# Finding a crystal with a wanted maximum lasting d-shell moment among crystals of space group Fm-3m

The task is to find which of 10 crystals of space group Fm-3m comes to a maximum lasting d-shell moment of 2.937 μB, allowing 0.030 μB. The candidates are calculated with PBEsol+DMFT in w2dynamics, one at a time. A separate method, HSE06, was used to relax the crystal structures before these calculations were made. The calculations assume a paramagnet at 600 K. Earlier calculations give the maximum instantaneous d-shell moment for every candidate, as shown in the following table.

| candidate | max. instantaneous moment of a d shell (μB) |
|---|---|
| Ca2RuBiO6 | 2.8 |
| Sr2ScRuO6 | 2.6 |
| BaMnF6 | 3.1 |
| Ca2AlRuO6 | 2.6 |
| Sr2RuBiO6 | 2.8 |
| Ca2ScRuO6 | 2.6 |
| MgMnF6 | 3.1 |
| Ba2RuBiO6 | 2.8 |
| Ba2RuBO6 | 2.6 |
| Ba2AlRuO6 | 2.6 |

Previous results for crystals of space group Fm-3m indicate that the maximum lasting d-shell moment is mostly larger where the maximum instantaneous d-shell moment is larger. This relation guided the search. The first candidate is Ba2RuBiO6, and its maximum lasting d-shell moment comes out as 2.472 μB. This is too low, so the next candidate has a larger maximum instantaneous d-shell moment: BaMnF6, with 3.1 μB. It gives 2.952 μB. Since this lies within the tolerance, this crystal is the one being searched for.